For Ga4SbP3 (Amm2), the strain along [100] under uniaxial stress is sought that brings the volume per atom to 24.224 Å³, within 0.010 Å³, using RPBE calculations in SIESTA. No setting other than 0, +0.5, +1 and +1.5 % can be run.

The search starts at 0 %, which gives 24.157 Å³. The current value is too low, and stretching a crystal usually gives it more volume. This points to +1 % as the next setting. It gives 24.299 Å³. By a linear estimate the target lies at about +0.47 %. The run at +0.5 %, the nearest setting, gives 24.228 Å³. This is within the tolerance, so the search ends.